The question is at which biaxial strain in the (100) plane the density of YScGa4N6 (Cm) reaches 5.287 g/cm³, within 0.009 g/cm³. We answer it with r2SCAN calculations in VASP. Any run has to use one of -1.6, -0.8, 0, +0.8 and +1.6 %. Settings in between are not available.

Run one, at 0 %: 5.365 g/cm³. The value so far is too high. Since stretching a crystal usually lowers its density, the next setting to try is +0.8 %, and it gives 5.324 g/cm³. The linear estimate from the last two runs is about +1.52 %. The nearest setting we can use is +1.6 %: 5.282 g/cm³. The result matches 5.287 g/cm³ within the tolerance, which ends the search after three runs.

The following table puts the runs described above side by side, in the sequence they were made.

```
strain (%),density (g/cm³)
0,5.365
0.8,5.324
1.6,5.282
```